We run MACE 0.3.16 with MACE-MPA-0 on TiMoC (P3m1) and change the strain along [0001] under uniaxial stress until the volume per atom lands on 12.29 Å³, within 0.01 Å³. The settings we can actually compute are -0.5, 0, +0.5 and +1 %, and that is the full list.

We begin with +0.5 %, which gives 12.34 Å³.

Right now we are too high. Here the physics helps: stretching a crystal usually gives it more volume. That points us to −0.5 %, which gives 12.29 Å³. This one lands close enough to 12.29 Å³, inside the tolerance, and the search ends.